This section describes a search for the share of Cd replaced by Hg at which the calculated density of CdTe (zinc blende) equals 6.885 g/cm³ within 0.090 g/cm³. All runs used PBE as implemented in VASP. Runs are available at 0, 25, 50, 75 and 100 % and at no other settings.

The first run, at 25 %, gives 5.977 g/cm³. The result is under the target. A second calculation at 50 %, performed to find out which direction to follow, gives 6.447 g/cm³. A linear estimate based on the last two points places the target near 73 %. We therefore ran at 75 %, the closest setting available, and obtained 6.920 g/cm³. This lies within the tolerance, and the search ends here.